We sought the pressure at which the lattice parameter a of ZrTaCu2 (P4mm) reaches 4.504 Å, within 0.004 Å, using PBE calculations in SIESTA 5.4.2. Runs are available at 0, 2, 4 and 6 GPa and at no other settings.

The initial setting of 6 GPa results in 4.457 Å. Because pressure usually shortens the lattice parameters, a result that is too low points towards 2 GPa. The calculation at that setting gives 4.491 Å. The last two values, joined by a straight line, point to about 0.5 GPa. Since 0 GPa is the closest available setting, it was used next and gives 4.513 Å. Between the neighbouring settings 0 GPa and 2 GPa the result passes through the target of 4.504 Å, but neither setting itself comes within the tolerance. The best available result is therefore that for 0 GPa, 4.513 Å. On a linear interpolation, the target corresponds to about 0.8 GPa.